At which biaxial strain in the (0001) plane does the density of Ga4InSb5 (R3m) reach 5.24 g/cm³, within 0.02 g/cm³? Runs with PET-OMat-S in UPET answer this. Runs are restricted to -2, -1, 0, +1 and +2 %, and the search is confined to these settings.

At 0 %, the first calculation gives 5.32 g/cm³. It is known that stretching a crystal usually lowers its density. Because the current value is too high, the next run used +2 % and obtained 5.16 g/cm³.

Drawing a straight line through the last two results puts the target near +1.0 %. The run at +1 %, the nearest setting, gives 5.23 g/cm³. Since the result is within the tolerance, the search ends.